# Finding the biaxial strain in the (001) plane that gives NbSiC2 (Pm) a chosen mean nearest-neighbour distance

The question now is at which biaxial strain in the (001) plane the mean nearest-neighbour distance of NbSiC2 (Pm) reaches 1.939 Å, to within 0.001 Å. I answer it with PET-OMAD-S calculations in UPET. Runs are possible at 0, +1.2, +2.4 and +3.6 %, and at no other settings.

My first calculation is at +3.6 %. It gives 1.955 Å.

The value so far is too high. Since stretching a crystal usually moves its atoms apart, I move to +1.2 %, which gives 1.939 Å. That meets the target 1.939 Å within the tolerance, and I stop.